Calculations with CP2K at the optB88-vdW level were used to find the biaxial strain in the (0001) plane for which the minimum direct gap of PtSnSeS3 (P3m1) lies within 0.010 eV of 1.193 eV. I could run the calculations only at the following settings: -0.8, 0, +0.8 and +1.6 %.

My first calculation was made at 0 % and gave 1.229 eV. The result lay above the target, and with only one run the direction was unclear. A run at -0.8 % gave 1.268 eV. From a straight line through the previous two runs, I estimated about +0.74 %. The nearest setting available was +0.8 %, where the value came out as 1.167 eV. The search ended without a match. The target of 1.193 eV falls between the results for the neighbouring settings 0 % and +0.8 %, but both lie outside the tolerance. I report +0.8 % as the closest, at 1.167 eV, and linear interpolation places the target near +0.46 %.